Selecting among crystals that contain nickel by Debye temperature

To find a crystal with a Debye temperature of 595.2 K within 10.0 K among 12 crystals that contain nickel, candidates are calculated one after another with PET-OMat-S in UPET 0.3.1.

Known values of mean atomic mass for the candidates are as follows.

<table>
<tr><th>candidate</th><th>mean atomic mass (u)</th></tr>
<tr><td>Al3CoNiRh (Immm)</td><td>50</td></tr>
<tr><td>Ni3Sn2Bi2 (C2/m)</td><td>119</td></tr>
<tr><td>CoNi2WSi8 (P4mm)</td><td>49</td></tr>
<tr><td>Co2NiRh (P3m1)</td><td>70</td></tr>
<tr><td>Ta2Ni (I4/mcm)</td><td>140</td></tr>
<tr><td>Co3Ni3Sn2 (Pmm2)</td><td>74</td></tr>
<tr><td>Ni2SeS (P-6m2)</td><td>57</td></tr>
<tr><td>CoNi2IrSi8 (C2/m)</td><td>49</td></tr>
<tr><td>Hf3Co4Ni2Si6 (Fmmm)</td><td>70</td></tr>
<tr><td>TaVNi6 (Pmm2)</td><td>73</td></tr>
<tr><td>AlNi (R-3m)</td><td>43</td></tr>
<tr><td>Fe2Co3NiO8 (R-3m)</td><td>34</td></tr>
</table>

Among crystals that contain nickel, a higher mean atomic mass mostly goes with a lower Debye temperature, according to earlier results. The search uses this trend to pick the next candidate. For CoNi2WSi8, the first candidate, the result is 490.0 K. With the result below the target, the search moves to a lower mean atomic mass and takes Fe2Co3NiO8 (34 u), which gives 588.2 K. This is the crystal that matches 595.2 K, found after two runs.